The task is to find the biaxial strain in the (0001) plane at which In2AsP (R3m) has a strain normal to the plane of 0.670 %, to within 0.100 %. The calculations use PBEsol in GPAW 26.7.0. The calculations can be set up for the following settings and no others: -2, -1, +1 and +2 %.

The first run, at +2 %, gives −1.196 %. So far the result is too low. We know that a crystal that is stretched in a plane usually gets thinner across it. This points to +1 % as the next setting, which gives −0.610 %. The last two runs define a line that meets the target near −1.2 %. Running at −1 %, the nearest setting, gives 0.619 %. The target is reached at −1 %, with 0.619 %. This took three runs.